# Screening crystals of space group P-43m for a chosen maximum zone-centre phonon frequency without LO shift

Among 8 crystals of space group P-43m, one with a maximum zone-centre phonon frequency without LO shift of 321.86 cm⁻¹, within 20.00 cm⁻¹, is sought. Candidates are calculated one at a time with PET-OMat-S in UPET 0.3.1.

The following table gives, for each candidate, the volume per atom obtained in earlier calculations.

| candidate | volume per atom (Å³) |
|---|---|
| SiC7 | 6.9 |
| AlB3P4 | 14.0 |
| Ge3C5 | 10.3 |
| Na3CaYSe4 | 31.4 |
| Na3CaYTe4 | 38.9 |
| Zn3Hg3P4 | 21.9 |
| Nb4GeC3 | 16.6 |
| Sn7C | 30.9 |

For crystals of space group P-43m, earlier results show that a larger volume per atom mostly goes with a lower maximum zone-centre phonon frequency without LO shift, and this guides the choice.

First, Na3CaYTe4 is calculated, giving 216.68 cm⁻¹.

Since the result is too low, Na3CaYSe4 is taken next, with its smaller volume per atom of 31.4 Å³. It gives 253.53 cm⁻¹.

Drawn through the last two results, a straight line meets the target at a volume per atom of about 17.5 Å³. Nearest among those left is Nb4GeC3, at 16.6 Å³. It yields 600.93 cm⁻¹.

A linear estimate from the last two results places the target near a volume per atom of 28.5 Å³. The closest remaining candidate is Sn7C (30.9 Å³), which gives 405.49 cm⁻¹.

The search ends here. Its guiding rule and the values found so far require a volume per atom between 30.9 Å³ and 31.4 Å³, a range that none of the untried candidates occupies. The closest value, 253.53 cm⁻¹, was found for Na3CaYSe4.